The effective electron mass of crystals that contain zinc and a search for a target value

Which of 15 crystals that contain zinc has an effective electron mass of 0.355 mₑ, within 0.020 mₑ? We calculate the effective electron mass with PBEsol in VASP, one candidate at a time. Earlier calculations give the band gap of each candidate. Here they are.

| candidate | structure | band gap (eV) |
|---|---|---|
| Mg3Zn2CdSe6 | P3m1 | 1.22 |
| ZnTeH4N2 | P2_1 | 2.24 |
| ZnCdSi2As4 | I-4 | 0.82 |
| MgZnCdO3 | Imm2 | 0.71 |
| Zn5TeSeS3 | Imm2 | 1.08 |
| BaZnC2O6 | R-3m | 2.98 |
| ZnSnO3 | R32 | 1.08 |
| Rb3KZnP2 | R3m | 0.84 |
| Ba2ZnO3 | C2/c | 2.89 |
| ZnSnO2 | Pmmn | 0.43 |
| Sr2ZnP2 | I4/mmm | 0.30 |
| RbZnBr3 | P6_3/mmc | 3.03 |
| Mg4ZnCdO6 | P-3m1 | 2.19 |
| MgZn3F8 | Immm | 3.94 |
| MgZnCd4Te6 | Cm | 0.94 |

We can lean on earlier results for crystals that contain zinc. In those, crystals with a larger band gap mostly had a larger effective electron mass. The choice follows this trend.

The first candidate is Zn5TeSeS3. Its effective electron mass comes out as 0.126 mₑ.

This is too low, so we go to a crystal with a larger band gap. That is ZnTeH4N2, with 2.24 eV. Its result is 0.419 mₑ.

From the last two results, a straight line points to a band gap of roughly 1.99 eV. We take Mg4ZnCdO6, with 2.19 eV, as the closest. It gives 0.360 mₑ.

So the search ends here, after three runs. This is the crystal we wanted.